12 crystals that contain oxygen are candidates. Target maximum zone-centre phonon frequency without LO shift: 631 cm⁻¹, within 20 cm⁻¹. Each is calculated in turn with optB88-vdW in VASP. The mean nearest-neighbour distance of each candidate is known from earlier calculations.

```
candidate         structure  mean nearest-neighbour distance (Å)
WO2                     R3m                                 2.06
Ag2O           antifluorite                                 2.49
SrTiO3     cubic perovskite                                 2.13
PbO                  P4/nmm                                 2.35
GeCO4                   I-4                                 1.47
Li2O           antifluorite                                 2.00
Cu2O                  Pn-3m                                 1.86
MoO2                    R3m                                 2.04
MgO2                   Pa-3                                 1.71
ZrO2               P4_2/nmc                                 2.09
YAlO3      cubic perovskite                                 2.00
Ba2SnO4              I4/mmm                                 2.24
```

Earlier results for crystals that contain oxygen show that those with a larger mean nearest-neighbour distance mostly have a lower maximum zone-centre phonon frequency without LO shift. This guides the choice.

First candidate: MoO2, maximum zone-centre phonon frequency without LO shift 702 cm⁻¹.

This is too high, so a crystal with a larger mean nearest-neighbour distance is taken next: SrTiO3, whose mean nearest-neighbour distance is 2.13 Å. It gives 530 cm⁻¹.

Linear estimate from the last two results: mean nearest-neighbour distance about 2.08 Å. Closest remaining is ZrO2, at 2.09 Å, giving 632 cm⁻¹.

This crystal lies within tolerance of the target, and the search is complete.